### Selecting one of the crystals of three elements by its elastic constant C13

This memo covers a search through 11 crystals of three elements for an elastic constant C13 of 41 GPa, with a tolerance of 4 GPa. I run PBE calculations in CP2K 2026.2 on one candidate at a time. The candidates and their volumes per atom, taken from earlier calculations, are listed below.

\begin{tabular}{lr}
\hline
candidate & volume per atom (Å³) \\
\hline
Zn2TeS (R3m) & 24.94 \\
Pd2SiGe (P4/mmm) & 15.35 \\
LiGaS2 (R-3m) & 16.90 \\
ScInN2 (P4/mmm) & 12.40 \\
BaSrF4 (R-3m) & 18.99 \\
KLuF4 (R-3m) & 16.13 \\
Ta2SiC (P4/mmm) & 14.04 \\
TiWTe8 (P422) & 30.53 \\
Rb2PtSi2 (P-3m1) & 41.94 \\
GaInAs2 (P3m1) & 26.94 \\
ZrHfO4 (I-4m2) & 14.22 \\
\hline
\end{tabular}

Earlier results for crystals of three elements show that those with a larger volume per atom mostly have a lower elastic constant C13. This relation guides the choice among the candidates.

The first candidate is Ta2SiC, with an elastic constant C13 of 77 GPa. Since the result is above the target, I picked a crystal with a larger volume per atom: BaSrF4, at 18.99 Å³. It gives 40 GPa. This crystal meets the criterion, so I stopped after two runs.